Target volume per atom: a search through crystals of space group P4/mmm that contain oxygen

Which of 14 crystals of space group P4/mmm that contain oxygen reaches a volume per atom of 13.01 Å³? A deviation of up to 0.20 Å³ is accepted. The candidates are calculated one after the other, using PET-OMat-S in UPET. The mean atomic mass is available for all candidates. The table shows it.

```
candidate  mean atomic mass (u)
ZrCo2PbO6                  51.2
SrGaCO2                    40.3
MnCdO2                     49.8
CaYFe2O5                   35.6
ZrTiPb2O6                  64.9
Ba2TaBiO6                  76.1
K2HfMoO6                   44.9
Sr2ZrVO6                   41.3
TaPb2BiO6                  90.0
Ba2VRuO6                   52.3
LiMg6MnO8                  21.0
Ba2TaGaO6                  62.1
La2MnAlO6                  45.6
Ca2MnCuO6                  29.5
```

The choice of candidates relies on earlier results for crystals of space group P4/mmm that contain oxygen. There, the volume per atom mostly rises with the mean atomic mass. Those with a higher mean atomic mass mostly have a larger volume per atom. The first candidate is ZrCo2PbO6. Its volume per atom comes out as 10.58 Å³. The last result is too low. A crystal with a higher mean atomic mass is next. This is Ba2TaBiO6, with a mean atomic mass of 76.1 u. It gives 16.34 Å³. A straight line through the last two results puts the target at a mean atomic mass of about 61.7 u. Among those left, Ba2TaGaO6 comes nearest, at 62.1 u. It gives 13.77 Å³. Linear estimate: mean atomic mass of about 58.0 u. Nearest remaining candidate: Ba2VRuO6, at 52.3 u. Result: 13.04 Å³. This crystal is the one sought. The search ends after four runs.